Of 12 crystals that contain tellurium, which reaches a minimum direct gap of 4.6 eV (tolerance 0.1 eV)? Each candidate is calculated in turn with HSE06 in the unnamed plane-wave code.

Each candidate's mean atomic mass is already available:

```
candidate     structure  mean atomic mass (u)
Bi4TeSO4           Cmmm                   106
Cu2HgGeTe4        I-42m                   114
Mg2GaAgTe4        I-42m                    92
In2Ag2TeSe3          C2                   101
Mg4TeSe3          Pm-3m                    58
TeO2         P2_12_12_1                    53
Mg5Te4S           I-4m2                    66
Mg3CdTe4          P-43m                    87
GeSn4Te5             I4                   119
MgCdTe2           P-4m2                    98
GaAgHg2Te4        I-42m                   136
Sn5PbTe6           C2/m                   131
```

Among crystals that contain tellurium, those with a higher mean atomic mass have mostly had a smaller minimum direct gap in earlier results. The choice follows this trend. First run on In2Ag2TeSe3: 0.9 eV. Since the value is below the target, TeO2 follows, with its lower mean atomic mass of 53 u. It gives 4.6 eV. That matches the target within tolerance. The search ends with this crystal.